For BN (zinc blende), we look for the biaxial strain in the plane normal to [111] at which the volume per atom equals 5.79 Å³ within a tolerance of 0.03 Å³. The answer is found by running PBEsol calculations in the unnamed plane-wave code at several settings. Runs can be carried out at -2.5, -2.08, -0.83, 0, +0.83 and +2.08 % and at no other settings.

The first run, at -2.08 %, gives 5.64 Å³. The result up to here was too low. Given that stretching a crystal usually gives it more volume, the appropriate next setting was 0 %, and it gave 5.86 Å³. A straight line through the last two runs reaches the target at about -0.66 %. The nearest available setting is -0.83 %, and the run there gives 5.77 Å³. With this the search was complete, since the result is within the tolerance.